The aim was to find the biaxial strain in the (001) plane at which Ga3Fe (P4_2/mnm) attained an effective electron mass of 1.00 mₑ within 0.01 mₑ. Calculations were performed with r2SCAN in GPAW 26.7.0. Only the settings -1.2, 0, +1.2 and +2.4 % were available for the calculations.

A first calculation was performed at 0 % and yielded 0.94 mₑ. As the value lay below the target and its dependence on the setting was not yet known, a second point at +1.2 % was calculated. It gave 1.00 mₑ. The target of 1.00 mₑ was thus met within the tolerance, and no further runs were made.